# Finding a target ionisation energy among films with (100) faces

My aim was to find a crystal among 9 films with (100) faces with an ionisation energy of 5.092 eV, allowing a deviation of 0.100 eV. Each candidate was calculated separately with LDA in CP2K. Earlier calculations give the band gap for every candidate. I list them below.

```
candidate      crystal structure              film  band gap (eV)
Ca2ZnN2(100)              I4/mmm             3.6 Å           0.60
Si3Ge(100)                  Fmm2   9.7 Å, H-capped           0.98
SiGe4(100)                  C2/m  17.1 Å, H-capped           0.80
SiGe5(100)                 I-4m2   4.0 Å, H-capped           2.11
GaInSeS(100)              Pmn2_1             5.8 Å           0.60
TiO2(100)                   Pbcn             9.1 Å           2.40
CaSO4(100)                  Cmcm             3.5 Å           5.06
KLaTi2O6(100)              I-42m             8.2 Å           2.34
SnSiO4(100)               Pmn2_1             5.9 Å           1.58
```

Among films with (100) faces, a larger band gap mostly goes with a higher ionisation energy, according to earlier results. This helped me decide which candidate to try.

I started with SnSiO4(100), which gave 7.968 eV. Because the result was too high, I looked for a smaller band gap and chose Ca2ZnN2(100) at 0.60 eV. I got 1.996 eV. A linear estimate from the last two results pointed to a band gap of about 1.11 eV. I picked Si3Ge(100), with 0.98 eV, as the closest remaining crystal and obtained 4.507 eV. In the end, the search gave no crystal in the range I needed. My results and the search rule placed the wanted band gap between 0.98 eV and 1.58 eV, and none of the candidates still open to me has a value there. The nearest result I obtained belongs to Si3Ge(100), with 4.507 eV.